To find a crystal among 13 crystals that contain chlorine with a volume per atom of 23.6 Å³ (within 0.5 Å³), candidates were calculated one after another at the rVV10 level using the unnamed code.

The mean atomic mass of each candidate, which was already known, is listed in the following table.

| candidate | mean atomic mass (u) |
|---|---|
| H7C14N2Cl (P-1) | 9.9 |
| CrAlCl2O2 (Pmm2) | 30.3 |
| NiCl2 (P4/mmm) | 43.2 |
| CdNiCl4 (C2/m) | 52.2 |
| YCl (P-3m1) | 62.2 |
| MnCl3 (R3) | 40.3 |
| SnPbCl6 (Pmma) | 67.3 |
| Au2ReCl6 (R-3) | 88.1 |
| SiHCl2 (P2_1/c) | 25.0 |
| MnAlCl2O2 (Pmm2) | 30.8 |
| Hg3BiSbS2Cl8 (Cm) | 85.3 |
| RbKAl2Cl8 (Cmmm) | 38.5 |
| PbCl2 (P6_3mc) | 92.7 |

The choice among the candidates is guided by earlier results for crystals that contain chlorine, in which a higher mean atomic mass mostly came with a larger volume per atom.

1. The search starts with MnCl3, which yields a volume per atom of 22.7 Å³.
2. Since the result falls short of the target, we moved to a higher mean atomic mass and calculated NiCl2 (43.2 u), obtaining 23.7 Å³.

This crystal is therefore the one that was looked for, and the search ends after two runs.